## Searching crystals that contain cobalt for a target mean nearest-neighbour distance

Which of 14 crystals that contain cobalt has a mean nearest-neighbour distance of 2.5851 Å, within 0.0200 Å? Candidates are calculated one at a time with LDA using GPAW.

Below is the mean atomic mass of each candidate, known before the search.

| candidate | structure | mean atomic mass (u) |
|---|---|---|
| ZrCo2Si2 | I4/mmm | 53 |
| HfCo2Si | P4/mmm | 81 |
| LaYCo2O6 | R32 | 44 |
| MnFe3Co2 | P-3m1 | 57 |
| LaCoO3 | R-3c | 49 |
| Al2Co | I4/mmm | 38 |
| NbAlCo2 | P4/mmm | 59 |
| TiCoSi4 | Amm2 | 37 |
| TaAlCoRu | P4mm | 92 |
| TaCoNiIr | Pmmm | 123 |
| CrGaCo2 | Heusler | 60 |
| CoRuSi | half-Heusler | 63 |
| LuYCo6B4 | P6/mmm | 55 |
| Ti3TaCo12 | R-3m | 64 |

For crystals that contain cobalt, earlier data link mean atomic mass and mean nearest-neighbour distance. A higher mean atomic mass mostly comes with a larger mean nearest-neighbour distance. The search follows this link.

1. Candidate one is CoRuSi. Its calculated mean nearest-neighbour distance is 2.3378 Å.
2. The value is too low. The next crystal, TaAlCoRu, has a higher mean atomic mass of 92 u. The result is 2.5671 Å.

This crystal meets the target. No further candidates were checked.